Lattice parameter a of MgGeO3 (P4mm) as a function of pressure

This section searches for the pressure that gives MgGeO3 (P4mm) a lattice parameter a of 3.5110 Å, with a tolerance of 0.0010 Å. All runs use PET-OMat-S+D3(BJ), as implemented in UPET. Calculations are available only at 0, 0.5, 1 and 1.5 GPa.

The first run, at 1 GPa, gives 3.4984 Å. Given that pressure usually shortens the lattice parameters and that the present value is too low, the next run uses 0.5 GPa. Its result is 3.5088 Å. The value moved toward the target without reaching it. A run further on, at 0 GPa, gives 3.5144 Å. The results for 0 GPa and 0.5 GPa, two neighbouring settings, lie on either side of 3.5110 Å and both miss the tolerance. The best available setting is 0.5 GPa, giving 3.5088 Å. By linear interpolation, the target corresponds to approximately 0.30 GPa.